**Finding a crystal with a set elastic constant C44 among crystals of four elements**

The question is which of 13 crystals of four elements reaches an elastic constant C44 of 17.9 GPa, within 3.0 GPa. We answer it by calculating one candidate after the other with PET-OMat-S in UPET. Earlier calculations give the following values of volume per atom for the candidates.

```
candidate           volume per atom (Å³)
Ca2TiNiO6 (P4/mmm)                 11.13
CoNi3Cu8Ag4 (P3m1)                 13.16
TaNbCN (P4/mmm)                    11.13
Zr3V2CN4 (R-3m)                    10.91
Cs2ZrPCl (P-6m2)                   40.59
GeSnPbC (P-4m2)                    24.11
CdSnAsP (R3m)                      28.13
Ga2BSbAs2 (P3m1)                   21.95
YCr2BiO6 (R3)                      12.93
Fe2SnPbO6 (P4/mmm)                 11.97
Li2InBS4 (I-4)                     19.10
LiZr4AlC2 (P-6m2)                  18.08
LaCoPdSi2 (I-4m2)                  17.36
```

We let earlier results for crystals of four elements guide the choice. In those, a larger volume per atom mostly came with a lower elastic constant C44. Starting with Li2InBS4, we obtain 33.5 GPa. This is too high, so we turn to a crystal with a larger volume per atom: Ga2BSbAs2, whose volume per atom is 21.95 Å³. It gives 39.0 GPa. For Ga2BSbAs2, the result went the wrong way despite the rule of thumb. Clearly the volume per atom does not decide everything, and the search goes on. Since we are above the target, we choose a crystal with a larger volume per atom. CdSnAsP, at 28.13 Å³, gives 17.2 GPa. This crystal meets the requirement, which completes the search.